# Exercise: the biaxial strain in the (001) plane that gives HfTi4C2N3 (Imm2) a chosen density

The density of HfTi4C2N3 (Imm2) is to reach 7.23 g/cm³, within 0.02 g/cm³, by a suitable choice of biaxial strain in the (001) plane. Calculations with PBE in VASP find it. Only the settings -2, -1, 0, +1 and +2 % can be used for runs.

We begin at 0 % and obtain 7.01 g/cm³. The value is too low. We know that stretching a crystal usually lowers its density, so −2 % is the setting to try, and it yields 7.22 g/cm³. This matches 7.23 g/cm³ within the tolerance, which ends the search.